## Looking for a crystal with a chosen longitudinal speed of sound among crystals that contain nitrogen

In this part I wanted to find out which of 11 crystals that contain nitrogen has a longitudinal speed of sound of 6.395 km/s, within 0.200 km/s. I calculated the longitudinal speed of sound for one candidate at a time with PET-MAD-S 1.6 in UPET.

From earlier calculations, I already knew the volume per atom of each candidate. These values are listed here:

| candidate | structure | volume per atom (Å³) |
|---|---|---|
| ZrHf2Nb2N5 | I4mm | 11.43 |
| AlInSbN | R3m | 21.57 |
| AlBN2 | P-4m2 | 8.04 |
| HfNbCN | P4/mmm | 11.48 |
| Zr2CN | Pmmm | 12.65 |
| Al3In3Sb4N2 | P3m1 | 25.02 |
| WMo2N3 | Cm | 9.99 |
| Sc2AlGa3N6 | P3m1 | 9.81 |
| YSc4InN6 | C2/m | 12.13 |
| Ta2Nb3N5 | R-3m | 10.77 |
| ScInN2 | P-4m2 | 15.11 |

For crystals that contain nitrogen, earlier results suggest that the longitudinal speed of sound is mostly lower when the volume per atom is larger. I used this rule to pick candidates.

I began the search with Al3In3Sb4N2 and obtained 4.115 km/s. This was too low, so I chose a crystal with a smaller volume per atom next: AlInSbN, whose volume per atom is 21.57 Å³. It gave 4.395 km/s. Since the result was below the target, I moved to a smaller volume per atom and tried ScInN2 (15.11 Å³), which gave 6.243 km/s. This crystal is the one I was looking for, so the search ended there.